**Tuning the mean nearest-neighbour distance of Sr2TiNbO6 (P4/mmm) by biaxial strain in the (001) plane**

Calculations with PBE, carried out in VASP, are used to find the biaxial strain in the (001) plane that brings the mean nearest-neighbour distance of Sr2TiNbO6 (P4/mmm) to 2.1577 Å, within 0.0020 Å. The data cover the settings -1.5, 0, +1.5 and +3 % and no others.

The search begins at 0 %, with a result of 2.1489 Å. At this point the value is too low. From physics, stretching a crystal usually moves its atoms apart, so +1.5 % comes next, with a result of 2.1578 Å. The search is complete after two runs, since the result lies within the tolerance.